# Matching a wanted minimum direct gap within crystals that contain selenium

The task is to pick out, from 13 crystals that contain selenium, one with a minimum direct gap of 0.31 eV within 0.05 eV. The candidates are calculated singly with WC in Quantum ESPRESSO 7.5. Before these calculations, we relaxed all structures with PBEsol.

Each candidate's mean atomic mass is known in advance, and the list is below.

\begin{tabular}{lrr}
\hline
candidate & structure & mean atomic mass (u) \\
\hline
HgAl2Se4 & I-4 & 81.5 \\
NaLiAs2Se4 & Cm & 62.0 \\
LaCuSeO & P4/nmm & 74.4 \\
Mg3Hg2SeS4 & R3m & 68.1 \\
Cd2HgSeS2 & I-4m2 & 94.8 \\
MgCd3Se2S2 & Cm & 72.9 \\
Zn5Se2S3 & Cm & 58.1 \\
Pb2SeS & R-3m & 131.4 \\
Pb5Se2S3 & R-3m & 129.0 \\
Na4Mg2SeS3 & Fmm2 & 31.6 \\
AlCuSe2 & I-42d & 62.1 \\
ScAl2InSe6 & R3 & 68.8 \\
Zn3CdSeS3 & R3m & 60.5 \\
\hline
\end{tabular}

For crystals that contain selenium, past results suggest that a smaller minimum direct gap usually comes with a higher mean atomic mass. We pick candidates with that in mind.

Starting with Na4Mg2SeS3, we get a minimum direct gap of 2.57 eV.

The result is above the target, so the next pick has a higher mean atomic mass. That is Pb2SeS, with 131.4 u, and it gives 0.16 eV.

Drawing a straight line through the two latest results, the target should sit at a mean atomic mass of roughly 125.2 u. Among those left, Pb5Se2S3 is nearest at 129.0 u. Its result is 0.17 eV.

The result is below the target, so the next pick has a lower mean atomic mass. That is Cd2HgSeS2, with 94.8 u, and it gives 0.19 eV.

Since we fell short, the next candidate is LaCuSeO, whose mean atomic mass is lower at 74.4 u. It comes out at 1.46 eV.

The straight line through the last two results reaches the target at a mean atomic mass of about 92.9 u, so HgAl2Se4, with 81.5 u, is next. It comes out at 1.41 eV.

Here is where things stand: no remaining candidate has a mean atomic mass between 81.5 u and 94.8 u, which is the window the results and the search rule point to. The nearest value we found was 0.19 eV, for Cd2HgSeS2. That closes the search.